## Screening crystals that contain boron by band gap

Using r2SCAN in the unnamed plane-wave code, we go through 12 crystals that contain boron one at a time, looking for a band gap of 2.82 eV within 0.20 eV.

Earlier calculations give us the mean nearest-neighbour distance of every candidate, listed below.

| candidate | structure | mean nearest-neighbour distance (Å) |
|---|---|---|
| Ta2B | I4/mcm | 2.4610 |
| ScAlB2N4 | Pm | 1.6786 |
| CuBSe2 | I-42d | 2.1624 |
| AlBAs2 | R3m | 2.1837 |
| LiBS2 | I-42d | 2.0586 |
| LaCo2B2 | I4/mmm | 2.1933 |
| AuBS2 | P3m1 | 1.9763 |
| Ga3InB2P6 | C2 | 2.1321 |
| YB3O6 | Ibam | 1.4745 |
| AlB3N4 | P-43m | 1.6380 |
| TaB2 | P6/mmm | 1.9999 |
| GaIn2B3Sb6 | P3m1 | 2.4343 |

Among crystals that contain boron, a larger mean nearest-neighbour distance mostly goes with a smaller band gap, according to earlier results. That helps us pick the next candidate. We begin with GaIn2B3Sb6, which gives 0.00 eV. Below the target, so we choose AuBS2, whose mean nearest-neighbour distance of 1.9763 Å is smaller, and obtain 0.31 eV. Too low, so we move to a smaller mean nearest-neighbour distance and try AlB3N4 (1.6380 Å), which gives 4.17 eV. The last two results, joined by a straight line, suggest a mean nearest-neighbour distance of about 1.7563 Å. Nearest among the rest is ScAlB2N4 with 1.6786 Å, and it comes out at 2.62 eV. This crystal meets the target, and we stop after four runs.